### Finding a crystal with a set minimum direct gap among crystals that contain arsenic

Among 14 crystals that contain arsenic, one with a minimum direct gap of 1.73 eV is sought. The tolerance is 0.08 eV. Calculations use r2SCAN in VASP and cover one candidate per run. Earlier calculations give the formation energy for every candidate. The table lists them.

```
candidate,formation energy (eV/atom)
B8SbAsP6 (Amm2),-0.29
Al5GaSb3As3 (P3m1),-0.37
GaSbAsP (R3m),-0.05
Ga2AsP (Pmn2_1),-0.48
Mg3As2 (P4_2/nmc),-0.78
AlInAsP (Pmm2),-0.52
In4SbAsP2 (Pmm2),-0.31
In5AsP3N (Imm2),-0.23
RuAs2 (Pnnm),-0.46
SrCa2As2 (P-3m1),-1.40
AlIn6As6P (Cm),-0.42
Al4As2PN (Cm),-0.66
Al4SbAsP2 (P-42m),-0.54
Li6AsPO8 (P23),-2.27
```

Guide for the search: earlier results for crystals that contain arsenic. In these, the minimum direct gap is mostly smaller where the formation energy is higher.

1. The search starts with AlInAsP. The calculated minimum direct gap is 1.57 eV.
2. Since the value is too low, Al4As2PN follows. Its formation energy of -0.66 eV/atom is lower. The calculation gives 0.40 eV.
3. The result for Al4As2PN moved away from the target. This goes against the rule of thumb. The formation energy is not all that counts. Since the value is too low, SrCa2As2 follows. Its formation energy of -1.40 eV/atom is lower. The calculation gives 2.29 eV.
4. The last result is too high. A crystal with a higher formation energy is next. This is Mg3As2, with a formation energy of -0.78 eV/atom. It gives 1.70 eV.

The condition is fulfilled by this crystal. No further candidates are examined.